The search covers 8 crystals of space group P4mm. Sought: a maximum zone-centre phonon frequency without LO shift of 336.8 cm⁻¹ within 20.0 cm⁻¹, calculated with PBEsol in the unnamed plane-wave code, one candidate per run.

Candidates with their known mean atomic mass:

```
candidate   mean atomic mass (u)
Ti2Nb2CN3                   41.9
Mg2ZnHgS4                   55.4
ZrTiPb2O6                   64.9
Al3CoNiPt                   65.6
Na2Au2TeSe                 107.7
TaAlCoCu                    82.6
TaAlCuAg                    94.8
NbCuPtRu                   113.2
```

The choice of candidate relies on earlier results for crystals of space group P4mm, in which a higher mean atomic mass mostly came with a lower maximum zone-centre phonon frequency without LO shift.

1. First candidate: ZrTiPb2O6, with a maximum zone-centre phonon frequency without LO shift of 786.3 cm⁻¹.
2. The result is too high. The next candidate is NbCuPtRu, with a higher mean atomic mass of 113.2 u. It gives 234.3 cm⁻¹.
3. A linear estimate through the last two points gives a mean atomic mass of about 104.2 u. Candidate Na2Au2TeSe (107.7 u) is nearest and gives 170.1 cm⁻¹.
4. The value for Na2Au2TeSe went the wrong way. The mean atomic mass is evidently not the only factor. Being below the target, this result points to a crystal with a lower mean atomic mass. TaAlCoCu, whose mean atomic mass is 82.6 u, gives 326.4 cm⁻¹.

The target was 336.8 cm⁻¹, and this crystal meets it. Search stopped after four runs.